Our task is to find the pressure that brings the lattice parameter a of GeSn4Te3S2 (I4mm) to 4.286 Å, within 0.002 Å. Each trial is a calculation with r2SCAN, run in VASP. Only a fixed set of settings can be run: 0, 0.5, 1 and 1.5 GPa.

A first calculation at 1 GPa gives 4.301 Å. Here the result is too high. Since pressure usually shortens the lattice parameters, we can tell where to look rather than guess. The next run uses 1.5 GPa, and it yields 4.287 Å. This is within the tolerance of the target, so the search ends after two runs.